### Finding the biaxial strain in its plane at which Ga5InTe5Se (single layer) reaches a set minimum direct gap

Calculations with r2SCAN in GPAW 26.7.0 determine at which biaxial strain in its plane the minimum direct gap of Ga5InTe5Se (single layer) reaches 1.571 eV, to within 0.007 eV. All calculations use structures previously relaxed with PBE. The accessible settings are limited to 0, +0.75, +1.5 and +2.25 %.

Run one, at 0 %: 1.653 eV.

The opening run, at an extreme setting, gave too high a value. That leaves settings on a single side. Next is +1.5 %, with a result of 1.573 eV. This is within the tolerance, so the search ends.